Biaxial strain in the (0001) plane as a means to set the mean nearest-neighbour distance of MgZn2O3 (P3m1)

The question is at which biaxial strain in the (0001) plane the mean nearest-neighbour distance of MgZn2O3 (P3m1) reaches 1.9789 Å, within 0.0020 Å. Calculations with PET-MAD-S 1.6 in UPET answer it. Values can be obtained at -2.4, -1.2, 0, +1.2 and +2.4 %, but not in between.

The first run, at 0 %, gives 1.9693 Å. The next run uses +1.2 % and gives 1.9783 Å. This choice follows from the last result, which was too low, and from the fact that stretching a crystal usually moves its atoms apart. With this, the target is reached. Two runs were needed in total.